Suppose we need Al2SbAs (P-4m2) with a uniaxial stress of −1.55 GPa, within 0.20 GPa. Which strain along [001] under uniaxial stress achieves this? Calculations with LDA in GPAW will tell. Calculations are available only at the following settings: -2.4, -1.2, +1.2 and +2.4 %.

A first calculation at −1.2 % returns −0.74 GPa. So far the result is too high. We know that more stretching needs more tensile stress. Following that, the next run uses −2.4 % and yields −1.44 GPa. We have reached the target of −1.55 GPa within the tolerance, so we stop.